# Finding the pressure that gives Be4Te3Se (P-4m2) its target maximum zone-centre phonon frequency without LO shift

At which pressure does the maximum zone-centre phonon frequency without LO shift of Be4Te3Se (P-4m2) hit 575 cm⁻¹, within 3 cm⁻¹? We find out by running PET-OMAD-S calculations in UPET. For this study, runs are limited to 0, 2, 4 and 6 GPa, with nothing in between.

At 0 GPa, the first result is 558 cm⁻¹. Run one was already at the end of the range, and the value was too low. That leaves one direction to go, so the next run used 2 GPa. Result: 575 cm⁻¹. The search ends here, since this is within the tolerance. Total: two runs.